Search over share of Ge replaced by Si for a chosen mean nearest-neighbour distance of K3AuGe4 (Pmmn)

Runs with PBEsol in VASP 6.6.1 are used to find the share of Ge replaced by Si at which K3AuGe4 (Pmmn) reaches a mean nearest-neighbour distance of 2.783 Å. A deviation of up to 0.004 Å is accepted. Calculations are available only at 0, 37.5, 62.5, 75 and 100 %.

The starting point is 75 %. There the value is 2.753 Å. This value is too low. One run does not show which way to go. A second run is therefore made at 100 %. It gives 2.751 Å. The last step went the wrong way. The next run is at 62.5 %, on the other side. It gives 2.767 Å. A linear estimate from the last two runs puts the target near 25 %. The closest setting that can be used is 37.5 %. The run there gives 2.785 Å. This is within the tolerance. The search ends here.